This section finds the share of Al replaced by In that gives AlN (zinc blende) a band gap of 3.31 eV, within 0.20 eV. All runs used PBEsol as implemented in the unnamed plane-wave code. Only 0, 25, 50, 75 and 100 % are available as settings for the runs.

Starting at 25 %, we obtain 2.46 eV. The value is too low, and one run does not show which way to go. A run at 75 % gives 0.49 eV. From a straight line through the last two results, the target lies at about 3 %. At 0 %, the closest setting, the value is 3.19 eV. The result is close enough to 3.31 eV, so no further runs were needed.